Using r2SCAN in VASP, the strain along [0001] under uniaxial stress was adjusted from run to run to bring the mean nearest-neighbour distance of Sc2AlN3 (P-3m1) to 2.1722 Å, within 0.0007 Å. The available settings are limited to -1.6, -0.8, 0, +0.8 and +1.6 %.

A first calculation at 0 % returns 2.1648 Å. The value so far is too low. Since stretching a crystal usually moves its atoms apart, the next run used +0.8 %, which gave 2.1686 Å. The last two runs, joined by a straight line, point to about +1.56 %. Taking the nearest available setting, +1.6 %, gives 2.1724 Å. The value is accepted, being within the tolerance, and the search ends.